Which of the crystals of space group Fm-3m that contain chlorine has the wanted refractive index?

The question is which of 8 crystals of space group Fm-3m that contain chlorine has a refractive index of 1.77, within 0.01. It is answered by calculating the refractive index of the candidates one by one, with r2SCAN in the unnamed code.

Before the search is started, the known values of band gap for the candidates are listed, taken from earlier calculations.

\begin{tabular}{lr}
\hline
candidate & band gap (eV) \\
\hline
Cs2AgSbCl6 & 1.64 \\
Cs2TeCl6 & 2.89 \\
Cs2ZrCl6 & 4.10 \\
Rb2SnCl6 & 3.05 \\
Cs2LiLaCl6 & 5.19 \\
Cs2PtCl6 & 2.29 \\
K2AgSbCl6 & 1.58 \\
Cs2LiYCl6 & 5.46 \\
\hline
\end{tabular}

Earlier results for crystals of space group Fm-3m that contain chlorine show that those with a larger band gap mostly have a lower refractive index. This is used to guide the choice of the next candidate.

1. The first candidate is Cs2LiYCl6, for which a refractive index of 1.68 is obtained.
2. This result is too low, so a crystal with a smaller band gap is chosen next: Cs2ZrCl6, whose band gap is 4.10 eV. It gives 1.67.
3. The rule of thumb does not hold for Cs2ZrCl6: its result has moved away from the target. Other factors besides band gap must play a part, and the search is continued. A smaller band gap should bring the value up, so Cs2TeCl6 is chosen, with 2.89 eV. Its result is 1.77.

This result lies within the tolerance, and the search among the crystals is stopped here after three runs.